Among 10 films that contain silicon, a crystal with an ionisation energy of 4.633 eV is sought, within a tolerance of 0.200 eV. Each candidate is calculated in turn, with revPBE in SIESTA 5.4.2. All calculations start from geometries relaxed with PBE. The band gap of each candidate is known from earlier calculations and is listed below.

| candidate | crystal structure | film | band gap (eV) |
|---|---|---|---|
| Ti2SiTe6(010) | C2/m | 3.6 Å | 0.476 |
| Si2GeC(11-20) | R3m | 3.5 Å | 0.557 |
| BaAl2Si2(010) | Pnma | 8.5 Å | 0.470 |
| SiGeN2O(100) | P2_1 | 9.7 Å | 2.852 |
| ZnSiO3(100) | C2/m | 14.9 Å | 1.551 |
| SiC(110) | zinc blende | 7.7 Å, H-capped | 2.153 |
| CaAl2SiPb(11-20) | P3m1 | 4.3 Å | 0.748 |
| SiGeO4(100) | Cmmm | 12.3 Å | 2.482 |
| SiGe3(11-20) | P3m1 | 8.0 Å, H-capped | 1.589 |
| TiSiO4(110) | I4_1md | 4.4 Å | 3.313 |

Previous results for films that contain silicon point to a common tendency, namely that a larger band gap mostly accompanies a higher ionisation energy. This informs the choice. The first calculation, for TiSiO4(110), yielded 7.750 eV. Too high. Following the rule of thumb, ZnSiO3(100) was chosen next for its smaller band gap of 1.551 eV, and it gave 6.126 eV. As the value is too high, the search moved to a smaller band gap, choosing Si2GeC(11-20) (0.557 eV). The calculation gave 4.615 eV. This identifies the crystal in question, and no further candidates were examined.